# Setting the biaxial strain in the (0001) plane to reach a chosen mean nearest-neighbour distance in ReWMo2S8 (P3m1)

We want to find the biaxial strain in the (0001) plane at which the mean nearest-neighbour distance of ReWMo2S8 (P3m1) reaches 2.4098 Å, within 0.0005 Å. We answer this with calculations using PBE+D3(BJ) in GPAW. Only the following settings are possible for the runs: 0, +0.75, +1.5 and +2.25 %.

We start at 0 %. The result is 2.4000 Å.

It is known that stretching a crystal usually moves its atoms apart. The current value is too low, so the next setting was +0.75 %. This run gave 2.4028 Å.

Fitting a straight line to the last two runs, we expect the target at about +2.62 %. We run at +2.25 %, as close as we can get. The result is 2.4099 Å.

This result is within the tolerance. The search took three runs in total.